Calculations with PET-MAD-S 1.6+D3(BJ) in UPET are carried out at several settings of biaxial strain in the (0001) plane in order to determine where the density of HfSiC2 (R3m) reaches 7.493 g/cm³, within 0.020 g/cm³. Calculations are available only at the following settings: -2, -1, 0, +1 and +2 %.

An initial calculation at 0 % yields 7.379 g/cm³. At this stage the result is too low. It is known that stretching a crystal usually lowers its density. The search therefore moves to −2 %, where the calculated value is 7.611 g/cm³. Fitting a straight line to the two most recent runs gives an estimate of about −1.0 %. The nearest setting that can be used is −1 %, where the result is 7.497 g/cm³. This is sufficiently close to 7.493 g/cm³, and the search concludes at this point.

The runs described above are listed below in the order in which they were performed.

| strain (%) | density (g/cm³) |
|---|---|
| 0 | 7.379 |
| −2 | 7.611 |
| −1 | 7.497 |